The question addressed here is what thickness of a film with (010) faces gives InCdAgSe3 (Cm) a minimum direct gap of 0.90 eV, within 0.02 eV. It is answered by a sequence of PBEsol calculations in the unnamed plane-wave code. Calculations are available only at the following settings: 4.3, 6.4, 8.5 and 10.7 Å.

A first calculation at 4.3 Å returns 1.37 eV. At the extreme setting used first, the value was too high. This leaves only the settings on one side to be tried. The run at 8.5 Å gives 1.09 eV. Since the value approached the target without reaching it, the next setting, 10.7 Å, lies further in the same direction. The result is 0.91 eV. The deviation from the target is within the tolerance, and the search stops here.

For reference, all runs are summarised below in chronological order.

```
thickness (Å),minimum direct gap (eV)
4.3,1.37
8.5,1.09
10.7,0.91
```